The aim is the biaxial strain in the (001) plane at which Sr2HfTiO6 (Pmm2) has a density of 6.51 g/cm³ (tolerance 0.02 g/cm³). Runs were done with r2SCAN in VASP 6.6.1. The setting can only take the values -3, -1.5, 0, +1.5 and +3 %.

I began at 0 % and got 6.35 g/cm³.

The value so far is too low. Since stretching a crystal usually lowers its density, the next setting to try is -3 %, which gives 6.51 g/cm³. That meets the target: -3 % gives 6.51 g/cm³, after two runs.